### Search over biaxial strain in its plane for a target band gap in SnBiSbTe4 (single layer)

Goal: find the biaxial strain in its plane at which the band gap of SnBiSbTe4 (single layer) reaches 1.347 eV, within 0.007 eV. Calculations with PBE0@PBE in GPAW are used to answer this. No relaxation was part of these runs. The structures had already been relaxed with PBE. Only -3, -1.5, 0, +1.5 and +3 % are available as settings for the runs.

Starting point 0 % yields 1.440 eV. The value lies above the target. Since one run cannot tell which direction helps, a second is made at -3 %, with 1.485 eV. Next comes +1.5 %, on the other side, because the previous step led away from the target. It yields 1.436 eV. Still short of the target, though the direction was right. Next is +3 %, with 1.348 eV. Close enough to 1.347 eV. Done after four runs.